**Search for the strain along [010] under uniaxial stress that gives NbW4 (Fmmm) a target density**

The question is at which strain along [010] under uniaxial stress the density of NbW4 (Fmmm) reaches 17.25 g/cm³, within 0.01 g/cm³. Calculations with PBEsol in VASP answer it. Calculations can be performed at -3, -2, -1 and 0 % and at no other setting.

Run 1: −3 %. Result: 17.37 g/cm³. The current value is too high. It is known that stretching a crystal usually lowers its density. The next setting is chosen on that basis. The run uses −2 %. It gives 17.31 g/cm³. The last two results define a straight line. It meets the target near −1.0 %. The next run is at −1 %, the nearest available setting, and gives 17.25 g/cm³. At −1 % the value is 17.25 g/cm³. This is close enough to 17.25 g/cm³. In total, three runs were made.